At which share of Sb replaced by Bi does the entropy at 298 K of ScSb (rock salt) reach 37.4 J/(K·mol of atoms), within 0.2 J/(K·mol of atoms)? Calculations with PET-OMAD-S in UPET should answer this. Keep in mind that runs are restricted to 0, 25, 50, 75 and 100 %.

We start at 100 % and get 40.2 J/(K·mol of atoms). Too high on the first run, at the edge of the range. Only one direction is left to search. With 50 %, the result is 37.9 J/(K·mol of atoms).

That was the right way, though not far enough. A run further on, at 25 %, gives 36.7 J/(K·mol of atoms). The search ends without a match. The target of 37.4 J/(K·mol of atoms) falls between the results for 25 % and 50 %, two neighbouring settings, and neither result is close enough. 50 % comes nearest with 37.9 J/(K·mol of atoms). Interpolating linearly puts the target at about 40 %.